The aim was to find which of 12 films with (11-20) faces had an ionisation energy of 4.789 eV, within 0.060 eV. The ionisation energy was calculated for one candidate at a time with PBEsol in VASP. Values of band gap for all candidates were available from earlier calculations and are tabulated below.

```json
[
  {"candidate": "Zn2TeSe(11-20)", "crystal structure": "P3m1", "film": "10.3 Å", "band gap (eV)": 1.6},
  {"candidate": "Hg5Te2Se2S(11-20)", "crystal structure": "R3m", "film": "4.4 Å", "band gap (eV)": 1.2},
  {"candidate": "NaBiSeS(11-20)", "crystal structure": "R3m", "film": "6.1 Å", "band gap (eV)": 0.7},
  {"candidate": "SiSn(11-20)", "crystal structure": "P3m1", "film": "4.2 Å, H-capped", "band gap (eV)": 1.9},
  {"candidate": "AlGaIn2O6(11-20)", "crystal structure": "R-3", "film": "7.9 Å", "band gap (eV)": 1.4},
  {"candidate": "Cd2HgS3(11-20)", "crystal structure": "P3m1", "film": "4.1 Å", "band gap (eV)": 1.8},
  {"candidate": "AlN(11-20)", "crystal structure": "wurtzite", "film": "6.2 Å", "band gap (eV)": 2.8},
  {"candidate": "YTeF(11-20)", "crystal structure": "R-3m", "film": "6.1 Å", "band gap (eV)": 1.1},
  {"candidate": "Al2GaAs2P(11-20)", "crystal structure": "P3m1", "film": "7.9 Å", "band gap (eV)": 1.1},
  {"candidate": "K5Br2Cl3(11-20)", "crystal structure": "R-3m", "film": "9.0 Å", "band gap (eV)": 4.1},
  {"candidate": "Li3AgPCl(11-20)", "crystal structure": "R3m", "film": "3.5 Å", "band gap (eV)": 1.3},
  {"candidate": "Ga3AlAs4(11-20)", "crystal structure": "R3m", "film": "8.0 Å", "band gap (eV)": 0.9}
]
```

Among films with (11-20) faces, a larger band gap had mostly gone with a higher ionisation energy in earlier results. The search used this as a guide, within films with (11-20) faces only.

For Zn2TeSe(11-20), the first candidate, the result was 5.362 eV. Since the value exceeded the target, Ga3AlAs4(11-20) was chosen for its smaller band gap of 0.9 eV. Its result was 5.077 eV. The result lay above the target. The next candidate, NaBiSeS(11-20), had a smaller band gap (0.7 eV) and gave 4.674 eV. The search, aimed at 4.789 eV, stopped with no candidate left to try in the indicated range. The data collected and the rule guiding the search put the band gap of the wanted crystal between 0.7 eV and 0.9 eV. The closest value obtained was 4.674 eV, for NaBiSeS(11-20).